The question here is at which biaxial strain in the (010) plane the mean nearest-neighbour distance of Mg2Zn3O5 (Imm2) reaches 1.974 Å, within 0.001 Å. I answered it with PBEsol calculations in VASP 6.6.1. Keep in mind that we can run it at -1, -0.5, 0, +0.5 and +1 %, and at no other setting.

Starting at 0 %, the result was 1.970 Å. Up to now the value is too low. It is known that stretching a crystal usually moves its atoms apart. Following that, the search moves on to +0.5 %, where the result is 1.974 Å. That meets the target within the tolerance, so there was no need to go further. In all, the search used two runs.